### Search over strain along the line at right angles to a shortest lattice vector under uniaxial stress for a chosen electron affinity of As2S3 (single layer)

At what strain along the line at right angles to a shortest lattice vector under uniaxial stress does the electron affinity of As2S3 (single layer) come to 3.83 eV within 0.01 eV? I determined this with PBEsol calculations in GPAW 26.7.0. The available runs cover -2, -1, 0, +1 and +2 % and nothing in between.

Starting at 0 %, I obtain 3.86 eV.

That is too high, and one run does not tell me which way to go, so I try +1 % next. It gives 3.89 eV.

By a linear estimate from the last two runs, the target lies near -1.0 %. I run the closest available setting, -1 %, and get 3.83 eV.

That is within the tolerance, so I ended the search here after three runs.